**Determination of the pressure at which TaS2 (R3m) attains a prescribed lattice parameter c**

This problem asks for the pressure that brings the lattice parameter c of TaS2 (R3m) to 18.08 Å, within 0.03 Å. Each run is an r2SCAN+rVV10 calculation in VASP. The settings for which runs can be made are limited to 0, 0.5, 1 and 2 GPa. Values between or beyond these cannot be calculated.

A first run is made at 0 GPa. It gives 18.40 Å. The result so far is too high, and since pressure usually shortens the lattice parameters, the setting 0.5 GPa is the appropriate next step. It gives 18.24 Å. Drawing a straight line through the last two points puts the target near 1.00 GPa. The next run is therefore made at 1 GPa, the nearest available setting, and gives 18.10 Å. The result agrees with the target of 18.08 Å within the tolerance, so the search is complete after three runs.